**The estimated Vickers hardness across crystals that contain antimony and the search for a target value**

Which of 10 crystals that contain antimony has an estimated Vickers hardness of 4.10 GPa, within 0.10 GPa? The estimated Vickers hardness is calculated for one candidate at a time with r2SCAN in VASP.

Earlier calculations provide the bulk modulus for every candidate. These values are collected below.

```
candidate   structure  bulk modulus (GPa)
InAlSb2         I-42d                50.1
In4SbP3          Amm2                59.8
Al3GaSb4        P-43m                55.2
AlIn3Sb2P2       Amm2                57.7
Ga4SbAs3        P-43m                67.0
Al3GaSbAs3        R3m                68.9
Ga3SbAs2         P3m1                63.7
GaSb             R-3m                51.3
Ga2In5Sb7         R3m                45.3
GaB3Sb4          Amm2                84.4
```

The choice of the next candidate follows a tendency seen in earlier results for crystals that contain antimony, where a higher bulk modulus mostly goes with a higher estimated Vickers hardness.

The first candidate is AlIn3Sb2P2, with an estimated Vickers hardness of 4.49 GPa.

The result lies above the target. Moving to a lower bulk modulus, we calculate GaSb (bulk modulus 51.3 GPa) and find 4.84 GPa.

The result for GaSb moved away from the target, against the rule of thumb, so the bulk modulus is not all that counts. The search continues. With the result above the target, we continue with Ga2In5Sb7, whose bulk modulus is lower at 45.3 GPa. It gives 3.52 GPa.

From the last two results, a linear estimate suggests a bulk modulus of about 47.9 GPa. We therefore calculate InAlSb2, whose bulk modulus of 50.1 GPa is the closest left, and obtain 4.13 GPa.

This crystal matches the target of 4.10 GPa within the tolerance and is the one that was looked for.